Finding the thickness of a film with (11-20) faces that gives AlBN2 (P3m1) a chosen electron affinity

For AlBN2 (P3m1), the task is to find the thickness of a film with (11-20) faces at which the electron affinity equals 2.07 eV to within 0.02 eV. The runs below are HSE06 calculations done in VASP 6.6.1. For the structure relaxation, PBEsol was used, which is not the method behind the values shown here. You may choose only among 4.3, 5.7, 7.1 and 8.6 Å, since no other settings can be run.

We start at 5.7 Å. This gives 2.36 eV.

The value is above the target. With only one run, the direction is not yet known, so we try 8.6 Å next, which gives 2.08 eV. This is within the tolerance, so the search ends after two runs.